## The band gap across crystals that contain tin: locating a target value

For 10 crystals that contain tin, the band gap is computed candidate by candidate with r2SCANh in VASP 6.6.1 until one reaches 5.08 eV within 0.10 eV. The calculations used structures relaxed at the PBEsol level. The candidates and their known mean atomic mass:

| candidate | structure | mean atomic mass (u) |
|---|---|---|
| Ti3SnS8 | P-4 | 43 |
| HfSnO4 | P-42_1m | 60 |
| Ti3SnO8 | P-4 | 33 |
| TiSnPb2O6 | P4/mmm | 68 |
| Mg4SiGeSn2N8 | P1 | 34 |
| SiGeSn2O8 | Cmmm | 39 |
| Si2GeSn | Cm | 62 |
| Mg2GeSnN4 | Pc | 37 |
| Ti3SnSe8 | P-4 | 75 |
| Ca3SnO | Pm-3m | 51 |

The selection is guided by earlier results for crystals that contain tin: in these, the band gap mostly falls as the mean atomic mass rises. Initial candidate: HfSnO4, with 4.22 eV. The result is too low. Next is a crystal with a lower mean atomic mass: Ca3SnO, with 51 u. It gives 0.49 eV. The value for Ca3SnO does not follow the expected dependence on mean atomic mass. The search proceeds with the remaining candidates. To raise the value toward the target, we move to a lower mean atomic mass with Ti3SnO8, whose mean atomic mass is 33 u. Its result is 5.02 eV. This crystal is therefore identified as the one sought, and no further candidates are examined.